# Finding the thickness of a film with (11-20) faces at which Si2GeC (R3m) has the required mean nearest-neighbour distance

Calculations with LDA in GPAW 26.7.0 serve to determine the thickness of a film with (11-20) faces at which Si2GeC (R3m) reaches a mean nearest-neighbour distance of 2.0028 Å, within 0.0008 Å. The accessible settings are limited to 5, 6.6, 8.3 and 10 Å, and no intermediate values can be run.

The first run, at 10 Å, gives 2.0047 Å. With the first run at the end of the available range and its result too high, all remaining candidates lie on one side. 8.3 Å is tried next and gives 2.0026 Å. That result lies within the tolerance, so the search stops here after two runs.